# Search over biaxial strain in the (001) plane for a wanted maximum atomic spin moment of AlCo3 (Cu3Au type)

Runs with SCAN in GPAW 26.7.0 were made to find the biaxial strain in the (001) plane at which AlCo3 (Cu3Au type) had a maximum atomic spin moment of 1.540 μB, within 0.008 μB. Only the settings -1.5, 0, +1.5 and +3 % were available for the runs.

The first run, at 0 %, gave 1.514 μB. Being too low, the first result alone did not indicate which way to move. A second run at -1.5 % gave 1.511 μB. The last step had gone the wrong way, so the next run was made at +1.5 %, on the other side. It gave 1.535 μB. This met the target: at +1.5 % the value was 1.535 μB, after three runs in total.